**Finding a crystal of a chosen maximum zone-centre phonon frequency without LO shift among crystals that contain arsenic**

The 8 candidates are crystals that contain arsenic, and the aim is a maximum zone-centre phonon frequency without LO shift of 439.62 cm⁻¹ within 7.00 cm⁻¹. Calculations use revPBE+D3(BJ) in SIESTA, one candidate per run. Listed below is the mean atomic mass of each candidate, known beforehand.

```
candidate  structure  mean atomic mass (u)
Mg4As2S        P-6m2                 39.87
Mg4As2Se       P-6m2                 46.58
Ga3SbAs2        Imm2                 80.13
Mg4As2Te       P-6m2                 53.52
Al3AsP2         P3m1                 36.30
Ga3SbAsP        Imm2                 72.80
In3SbAsP        Imm2                 95.35
GaInAs2          R3m                 83.60
```

Among crystals that contain arsenic, a higher mean atomic mass has mostly gone with a lower maximum zone-centre phonon frequency without LO shift in earlier results. The choice is guided by this.

1. The first candidate is Mg4As2S, with a maximum zone-centre phonon frequency without LO shift of 458.17 cm⁻¹.
2. Above target, so the next candidate has a higher mean atomic mass: Mg4As2Se at 46.58 u, giving 435.98 cm⁻¹.

With this, a crystal matching the target of 439.62 cm⁻¹ is identified. The search ends here.